For Hf3Ti3Al2Ni (Amm2), the share of Hf replaced by Zr is varied until the lattice parameter c equals 7.5415 Å within 0.0030 Å. Each run is an LDA calculation in SIESTA. The accessible settings are limited to 0, 33.3, 66.7 and 100 %.

The search starts at 0 %, which gives 7.4840 Å. The first run used an end setting of the range and the result was too low. Only settings on one side remain. The next run uses 33.3 %, which gives 7.5073 Å. By a linear estimate, the target lies at about 82 %. Running at the nearest available setting, 66.7 %, gives 7.5329 Å.

Correct direction, insufficient step. Next: 100 %. Result: 7.5422 Å. The target of 7.5415 Å is met within tolerance, and the search stops here. By interpolation between the runs, exactly 7.5415 Å corresponds to about 97.5 %.